Target: an effective electron mass of 0.34 mₑ within 0.01 mₑ, among 8 crystals of space group R3m. Each candidate was calculated individually with PBE using VASP 6.6.1. The candidates and their band gaps, as obtained in earlier calculations, are as follows.

| candidate | band gap (eV) |
|---|---|
| Zn5SeS4 | 1.458 |
| Ca2MgZn2O5 | 1.468 |
| Al3Ga2As2P3 | 1.197 |
| Ca2Zn5O7 | 1.071 |
| AlGa4As5 | 0.359 |
| Zn4SeS3 | 1.442 |
| RbLuSO | 2.148 |
| Zn7CdTe8 | 0.804 |

The choice of candidates relied on earlier results for crystals of space group R3m, in which the effective electron mass is mostly larger where the band gap is larger.

First, Zn7CdTe8 was calculated. The result is 0.07 mₑ.

Too low. Moving to a larger band gap, the next candidate is RbLuSO (2.148 eV), which yields 0.36 mₑ.

Too high. Moving to a smaller band gap, the next candidate is Ca2MgZn2O5 (1.468 eV), which yields 0.30 mₑ.

The search ended without a match. From the results obtained and the selection rule, the target crystal is expected to have a band gap between 1.468 eV and 2.148 eV, but none of the untried candidates falls in this interval. The closest value was obtained for RbLuSO, at 0.36 mₑ.